## Strain along [100] under uniaxial stress as a handle on the transverse strain of Zr4TaC5 (I4/mmm)

Using SevenNet-0 in SevenNet 0.13.0, we vary the strain along [100] under uniaxial stress for Zr4TaC5 (I4/mmm) until its transverse strain comes to -0.47 %, within 0.05 %. Keep in mind that runs can be done only at -1.6, -0.8, +0.8 and +1.6 %.

The first run, at -1.6 %, gives 0.46 %. The value so far is too high. Since a crystal that is stretched in one direction usually shrinks across it, the next run uses +0.8 %, which gives -0.22 %.

A linear estimate from the last two runs puts the target near +1.68 %. We run at +1.6 %, the closest setting available, and get -0.44 %. This result is close enough to -0.47 %, so we stop here.